## Matching a required Debye temperature within crystals that contain tin

Which of 10 crystals that contain tin has a Debye temperature of 223 K, within 10 K? The Debye temperature is calculated with r2SCAN in the unnamed plane-wave code, one candidate at a time.

Earlier calculations give the mean nearest-neighbour distance for each candidate, as follows.

| candidate | mean nearest-neighbour distance (Å) |
|---|---|
| SiSn (rock salt) | 2.8084 |
| SnP (rock salt) | 2.7764 |
| Sn3PbS4 (Pm-3m) | 2.9271 |
| V6GeSn (Pm-3) | 2.4028 |
| SnO2 (Pbcn) | 2.0350 |
| ZrGe2SnO8 (P-1) | 1.9064 |
| Sn5C3 (P-43m) | 2.3309 |
| SiSn3C4 (P-43m) | 2.0218 |
| SnSe2 (Fd-3m) | 2.7215 |
| SnPb2Se3 (P-3m1) | 3.0527 |

For crystals that contain tin, earlier results link a larger mean nearest-neighbour distance to a lower Debye temperature in most cases. The choice follows this rule.

The first candidate is SnO2, with a Debye temperature of 526 K. The value lies above the target, so SnP is chosen for its larger mean nearest-neighbour distance, 2.7764 Å. It yields 315 K. Too high. Next is a crystal with a larger mean nearest-neighbour distance: SnPb2Se3, at 3.0527 Å. It gives 218 K. After three runs, SnPb2Se3 meets the target with 218 K.